This section determines the biaxial strain in the (10-10) plane that brings the band gap of Mg2SiO4 (P-3m1) to 4.829 eV within 0.030 eV. The calculations use PBEsol in the unnamed code. The setting must come from the list -3, -1.5, 0, +1.5 and +3 %, as these are the only values at which a run is possible.

The first run, at 0 %, gives 4.679 eV. Too low a value and only one run leave the direction open. A second calculation at -1.5 % returns 4.822 eV. Here the result reaches the target of 4.829 eV within the tolerance, and the search ends.